## Finding a match in volume per atom among crystals of four elements

I wanted one of 15 crystals of four elements with a volume per atom of 27.6 Å³, within 1.0 Å³. The candidates were calculated one by one with PBEsol in VASP.

The table lists the mean atomic mass of each candidate, which was known beforehand:

```
candidate,mean atomic mass (u)
Al2B3AsN4 (Cm),22
ZrHfSi2O8 (I-4m2),38
Cd3Hg3Se5S (P3m1),114
Ga4TeSeS2 (Fmm2),69
Mg3CdHg4O8 (Pm),70
GaInSbN (Pmm2),80
KCrCuN2 (P-4m2),37
Ga2In2SbN3 (Pm),67
TiCdTeO2 (P4/mmm),64
Zn3Sb2S2Cl8 (C2/m),52
Cs2TeICl5 (I4mm),78
Tl2CdSnSb4 (Cm),141
TiNbVN3 (Imm2),39
NbAlSn2O6 (Amm2),45
Al5InAg6O12 (P-31m),45
```

Among crystals of four elements, the earlier data show mean atomic mass and volume per atom mostly rising together: a higher mean atomic mass usually means a larger volume per atom. The choice of candidates follows that. Starting with Al2B3AsN4, the calculated volume per atom is 9.0 Å³. Since the result is below the target, I picked a crystal with a higher mean atomic mass, GaInSbN with 80 u, and got 20.8 Å³. Going by a straight line through the last two results, the target sits at roughly 113 u in mean atomic mass. Next is Cd3Hg3Se5S (114 u), the closest match left, at 28.1 Å³. This one meets the target of 27.6 Å³, so the search ends here after three runs.